Here the question is which of 14 crystals of space group R-3m gives an elastic constant C13 of 44.17 GPa. A deviation of 7.00 GPa is allowed. The elastic constant C13 is calculated candidate by candidate, using PET-MAD-S 1.6 in UPET 0.3.1.

The mean nearest-neighbour distance of every candidate is known from earlier calculations. Here they are.

| candidate | mean nearest-neighbour distance (Å) |
|---|---|
| La2PN | 2.745 |
| YHfC2 | 2.386 |
| RuMoN2 | 2.148 |
| PtSn3S8 | 2.480 |
| SrMgS2 | 2.755 |
| PtPb3S8 | 2.518 |
| GaInBi2 | 3.012 |
| Ti6NbN7 | 2.123 |
| CuBiBr4 | 2.557 |
| ZnCdC2N4 | 1.488 |
| BaCaCl2F2 | 2.736 |
| Sc6InN7 | 2.246 |
| Ac4LiHgGe2 | 3.362 |
| NaYS2 | 2.792 |

For crystals of space group R-3m, earlier results link two properties. When the mean nearest-neighbour distance is larger, the elastic constant C13 is mostly lower. The search follows this trend.

The first calculation is for RuMoN2. It gives an elastic constant C13 of 196.24 GPa. The value is too high. The next crystal, Ac4LiHgGe2, has a larger mean nearest-neighbour distance: 3.362 Å. It gives 34.16 GPa. The value is too low. The next crystal, GaInBi2, has a smaller mean nearest-neighbour distance: 3.012 Å. It gives 39.78 GPa. This is the crystal we were looking for.